We want the biaxial strain in the (10-10) plane at which Al5GaN6 (P31m) has a density of 3.55 g/cm³. A deviation of up to 0.01 g/cm³ is acceptable. The calculations use MACE-MPA-0 in MACE. Only the settings 0, +1, +2 and +3 % are open to us.

The search starts at 0 %, which gives 3.68 g/cm³. At this point the value is too high. A known fact helps here: stretching a crystal usually lowers its density. It points the search toward +1 %. The value for +1 % is 3.63 g/cm³. A straight line through the last two runs reaches the target at about +2.6 %. The nearest available setting is +3 %. It gives 3.53 g/cm³. The target is bracketed by +1 % and +3 %. A run at +2 %, inside that range, gives 3.58 g/cm³. +2 % and +3 % are neighbouring settings. The target of 3.55 g/cm³ lies between their results. Neither result is within the tolerance. The closest run is +3 %, at 3.53 g/cm³. A straight line between the two results reaches the target at about +2.6 %.